This section records a search among 11 crystals of space group Cm for one with a minimum direct gap of 2.766 eV, within 0.100 eV. Each candidate was calculated in turn with PBE in GPAW. For the structures I relied on a prior relaxation with r2SCAN.

The mean atomic mass of each candidate is already known and is listed below.

| candidate | mean atomic mass (u) |
|---|---|
| Zn2Cd3HgS6 | 71.7 |
| MgZnS2 | 38.5 |
| SnPb2Te2Se | 144.5 |
| Ge2TeS | 76.2 |
| Zn2Cd3HgTe6 | 119.5 |
| ZnCd5Se5S | 87.9 |
| Mg2SeS | 39.9 |
| Zn2Cd3HgSe6 | 95.2 |
| Al4GaAs5 | 55.2 |
| Mg5SeS4 | 32.9 |
| MgCd2Te2Se | 97.2 |

For crystals of space group Cm, earlier results indicate that a higher mean atomic mass mostly goes with a smaller value of minimum direct gap, and I chose the candidates with this in mind.

For the first candidate, Ge2TeS, the minimum direct gap is 0.615 eV.

Since the result is too low, the next candidate has a lower mean atomic mass. I chose Mg5SeS4 (32.9 u), which gives 3.062 eV.

A straight line through the last two results puts the target at a mean atomic mass of about 38.1 u. Of the remaining candidates, MgZnS2 comes closest (38.5 u), and it gives 2.770 eV.

This crystal is the one I was looking for.